For ZnCO3 (R-3c), we look for the biaxial strain in the (0001) plane that gives a minimum optical phonon frequency of 142.2 cm⁻¹ within 0.5 cm⁻¹. Each run is a calculation with PBEsol in the unnamed plane-wave code. Each run must use one of the following settings: -0.8, 0, +0.8 and +1.6 %.

At 0 %, the calculation yields 146.0 cm⁻¹. The value is above the target, and one run alone does not indicate the direction of change. A second run at -0.8 % gives 148.7 cm⁻¹. A straight line through the last two runs reaches the target at about +1.13 %. The nearest available setting is +0.8 %, which gives 143.3 cm⁻¹. The last step went in the right direction but not far enough, so the next run is made further on, at +1.6 %. It gives 140.6 cm⁻¹. The settings +0.8 % and +1.6 % are neighbours, and the target of 142.2 cm⁻¹ lies between their results, but neither result is within the tolerance. The closer of the two is +0.8 %, with 143.3 cm⁻¹. A straight line between the two results reaches the target at about +1.13 %.